The target is a maximum zone-centre phonon frequency without LO shift of 315.4 cm⁻¹ for BaSrF4 (P4/mmm), with an accepted deviation of 0.8 cm⁻¹. The required biaxial strain in the (100) plane is found from a series of PBE calculations in Quantum ESPRESSO. Only the settings -1, 0, +1 and +2 % are available for runs.

The first run is made at 0 % and gives 325.4 cm⁻¹. As the value exceeds the target and the direction of change is not yet known, a further run at -1 % is carried out. It yields 331.1 cm⁻¹. A straight line through the last two runs reaches the target at about +1.8 %. The nearest available setting, +2 %, is used next and gives 315.6 cm⁻¹. With this result inside the tolerance, the search is complete after three runs.